The task is set for GaNiS2Br2 (single layer). At which share of Br replaced by Cl does its mean nearest-neighbour distance come to 2.2932 Å, within 0.0030 Å? Calculations with PBEsol in the unnamed plane-wave code are used to answer this. No settings other than 0, 25, 50, 75 and 100 % can be used for the runs.

First, 0 % is tried. It gives 2.3515 Å. Too high a value was returned by the first run. That run had been made at an extreme setting. For this reason the remaining candidates all lie on one side, and 50 % is taken next. The result is 2.3210 Å.

The target is placed at about 96 % by a straight line through the last two runs. The run at 100 %, the nearest setting, gives 2.2940 Å. This lies within the tolerance of the target. The search is finished after three runs.